Problem: find the biaxial strain in the (001) plane for which the minimum direct gap of MgF2 (rutile) is 8.18 eV, within 0.01 eV. Method: calculations with r2SCAN, carried out in VASP. The available settings are -3, -2, -1 and 0 %, and no other values can be run.

The search begins with a run at 0 %, which gives 8.11 eV. Next comes -2 %, which gives 8.25 eV. It is chosen because the first run, made at the extreme setting, gave a value that was too low, so only settings on the opposite side are left to try. A straight line through the last two runs reaches the target at about -1.0 %. The nearest available setting is -1 %, which gives 8.18 eV. That result is close enough to 8.18 eV, and the search stops after three runs.